Bulk modulus across crystals that contain nitrogen: a targeted search

Target: a bulk modulus of 58.10 GPa ± 10.00 GPa. Candidates: 10 crystals that contain nitrogen. Method: PET-OMat-S, UPET, one candidate per run.

The volume per atom of each candidate is known from earlier calculations and is listed below.

```
candidate,structure,volume per atom (Å³)
HfWCN,R3m,11.21
Al2InN3,P-3m1,9.93
Ba6Na2PN,P-3m1,49.12
Sc2Mn2N3Cl3,P-6m2,16.28
YSc3In3N7,I4mm,12.68
ZrTiN,Pmn2_1,14.34
Hf3W3CN5,P3m1,11.06
ScAl3N4,Pm-3m,9.39
In4SbPN2,Cm,22.85
YIn7N8,P4/mmm,13.33
```

The choice is guided by earlier results for crystals that contain nitrogen: in most of them, a larger volume per atom is accompanied by a lower bulk modulus. The search starts with Ba6Na2PN, which gives 8.86 GPa. This is too low, so a crystal with a smaller volume per atom is taken next: In4SbPN2, with 22.85 Å³. It gives 61.43 GPa. This is the crystal that was sought, and the search ends.